The question here is at which strain along [001] under uniaxial stress the maximum zone-centre phonon frequency without LO shift of B2AsN (P-4m2) reaches 867.47 cm⁻¹, within 0.60 cm⁻¹. I answer it with calculations using r2SCAN in VASP. Runs are possible only at the following settings: -1.6, -0.8, 0, +0.8 and +1.6 %.

First run: at 0 %, the value is 862.03 cm⁻¹.

That is lower than wanted. A second run at -1.6 %, to find the direction, gives 867.29 cm⁻¹.

That is close enough to the target of 867.47 cm⁻¹, and the search stops after two runs.